### The band gap across crystals of space group Cm that contain oxygen and the search for a target value

We ask which of 9 crystals of space group Cm that contain oxygen has a band gap of 2.848 eV, within 0.100 eV, and calculate the band gap one candidate at a time with PBE+D3(BJ) in CP2K. A relaxation with PBE precedes these calculations and fixes the structures. For every candidate, we know the mean atomic mass in advance, as the table shows.

```
candidate   mean atomic mass (u)
Ga2Cd3SnO8                 51.67
Zn2Al3InO8                 32.47
Al2SiSnO7                  28.43
MgZn2Cd3O6                 49.02
La4S5O                     73.19
Zn3Ga2GeO8                 38.30
MgZn4CdO6                  41.19
AlGaO3                     28.94
Ga2Cd3GeO8                 48.38
```

Earlier results for crystals of space group Cm that contain oxygen show that those with a higher mean atomic mass mostly have a smaller band gap. This guides the choice of candidates.

The first candidate is MgZn4CdO6, and its band gap comes out as 0.743 eV. The result falls short of the target. We therefore pick Al2SiSnO7, whose mean atomic mass is lower at 28.43 u, and obtain 2.797 eV. With this result the search finds its crystal and stops after two runs.